The aim is to find which of 12 crystals of space group C2 has a formation energy of -1.8593 eV/atom, within 0.0700 eV/atom. The formation energy is calculated with PBEsol in VASP, one candidate at a time.

The following table lists the candidates together with their known mean atomic mass.

| candidate | mean atomic mass (u) |
|---|---|
| Cu4AuSn | 94.98 |
| AgAuSb3 | 134.02 |
| In2Au2Te3O3 | 105.44 |
| Ta2Nb2PN3 | 77.59 |
| In2B3N5 | 33.21 |
| Sc4N3F3 | 27.88 |
| ZrTiN2 | 41.78 |
| Sn3CO8 | 41.34 |
| In2Au2Se3O3 | 90.85 |
| TiHg4GeSe8 | 111.04 |
| K2Hg3Pb2S8 | 90.06 |
| KInH2O2 | 31.32 |

In earlier results for crystals of space group C2, candidates with a higher mean atomic mass have mostly had a higher formation energy. This is used here to narrow the choice. We begin with In2Au2Te3O3, for which the calculation gives -0.4932 eV/atom. Since the last result is too high, ZrTiN2 is chosen next for its lower mean atomic mass of 41.78 u. The calculation gives -1.9011 eV/atom. This crystal is therefore the one that was looked for, and the search ends here.